This experiment searches 15 crystals of space group Pm-3 for a volume per atom of 14.95 Å³, with a tolerance of 0.30 Å³. The volume per atom of each candidate is obtained separately with PBE in GPAW.

For each candidate the mean atomic mass is known in advance. The table gives these values.

```
candidate  mean atomic mass (u)
AlIrMo6                      99
Nb6GaPb                     104
V6AlP                        45
Mo6SnPb                     113
NiRhMo6                      92
Ta6GaPb                     170
Na7W                         43
NiIrMo6                     103
Cr6AlSi                      46
V6AlSb                       57
AlPtW6                      166
Nb6AuPt                     119
Hf6GaPb                     168
Ta6SnPb                     176
Ta6GaGe                     154
```

Within crystals of space group Pm-3, the mean atomic mass and the volume per atom have so far tended to rise together, those with a higher mean atomic mass mostly having a larger volume per atom. This informs the selection. The first candidate is Nb6GaPb, and its volume per atom comes out at 18.31 Å³. This is too high, so a crystal with a lower mean atomic mass is taken next: V6AlSb, with 57 u. It gives 14.55 Å³. This is too low, so a crystal with a higher mean atomic mass is taken next: AlIrMo6, with 99 u. It gives 15.43 Å³. Too high. Moving to a lower mean atomic mass, the search takes NiRhMo6, whose mean atomic mass is 92 u, and obtains 15.01 Å³. That identifies the crystal in question, and the search stops here.